The goal is a work function of 5.5 eV, within 0.1 eV, and the candidates are 12 films with (100) faces. Calculations with PBE in SIESTA are done for one candidate at a time.

From earlier calculations, the mean nearest-neighbour distance is already known for each candidate. The values are as follows.

| candidate | crystal structure | film | mean nearest-neighbour distance (Å) |
|---|---|---|---|
| NiCu6(100) | C2/m | 8.4 Å | 2.4897 |
| RuO2(100) | – | 11 Å, O at the surface | 1.9411 |
| BaCa2Si3(100) | – | 8 Å, Ca at the surface | 2.8266 |
| HfNi2Si2(100) | I4/mmm | 3.7 Å | 2.3472 |
| Ba4Sr(100) | I4/m | 16.2 Å | 4.1005 |
| VO2(100) | P4_2/mnm | 6.8 Å | 1.8273 |
| V2SeO3(100) | – | 9 Å, Se at the surface | 1.9506 |
| SrPd2As2(100) | I4/mmm | 4.4 Å | 2.6165 |
| CoCu2(100) | I4/mmm | 6.1 Å | 2.4202 |
| Ba6Sr4Pd5O15(100) | – | 10 Å, Sr at the surface | 2.2099 |
| Ti2Ga3Ge3(100) | – | 8 Å, Ge at the surface | 2.6983 |
| Cu6Pt(100) | C2/m | 8.6 Å | 2.5284 |

Since earlier results for films with (100) faces mostly pair a larger mean nearest-neighbour distance with a smaller work function, the mean nearest-neighbour distance of each candidate serves as a guide to its work function.

Starting with Ba4Sr(100), the calculated work function is 0.7 eV.

That is too low. A candidate with a smaller mean nearest-neighbour distance is needed, so V2SeO3(100) (1.9506 Å) comes next and gives 5.3 eV.

A straight line through the last two results puts the target at a mean nearest-neighbour distance of about 1.8571 Å. Of the candidates left, VO2(100) comes nearest, at 1.8273 Å, and it gives 5.5 eV.

With this result, the search for a crystal near 5.5 eV is complete.